Calculations with PBE in VASP 6.6.1 are used to find the biaxial strain in the (001) plane for which Si5GeN8 (Pm) attains a band gap of 4.019 eV, to within 0.009 eV. The settings considered here are restricted to -2.4, -1.6, -0.8 and 0 %.

The search is begun at 0 %, where 3.929 eV is found.

The first calculation used the setting at one end of the range and gave a value below the target. The search was accordingly restricted to the remaining side, where −0.8 % yielded 4.015 eV. The result is therefore sufficiently close to the target of 4.019 eV, and no further runs were needed.